Lattice parameter c of AgInTe2 (I-42d) as a function of pressure

The pressure is varied until the lattice parameter c of AgInTe2 (I-42d) equals 12.849 Å to within 0.009 Å. Each run is a calculation with rMS-RPBEl in VASP. The set of admissible settings is restricted to 0, 0.5, 1, 1.5 and 2 GPa.

An initial calculation at 0 GPa yields 12.899 Å.

The present value is too high. As pressure usually shortens the lattice parameters, the appropriate next setting is 1 GPa. The calculation at this setting gives 12.795 Å.

A straight line through the last two runs reaches the target at about 0.48 GPa. The nearest available setting is 0.5 GPa, which gives 12.847 Å.

The result matches the target within the tolerance, and the workflow stops after three runs.